## Finding the strain along [1-100] under uniaxial stress at which HfTa2C3 (P-3m1) reaches a target mean nearest-neighbour distance

At which strain along [1-100] under uniaxial stress the mean nearest-neighbour distance of HfTa2C3 (P-3m1) comes to 2.233 Å, within 0.001 Å, is settled here by calculations with PBE in CP2K. Only the settings -1.5, -1, -0.5 and 0 % were available for the runs.

Starting at -0.5 %, the calculation gives 2.239 Å.

It is known that stretching a crystal usually moves its atoms apart. With the present value too high, the next run therefore uses -1.5 %, which yields 2.228 Å.

Linear estimation from the last two runs gives about -1.05 %. Of the available settings, -1 % lies nearest, and it yields 2.233 Å.

With this value inside the tolerance, the search is complete after three runs.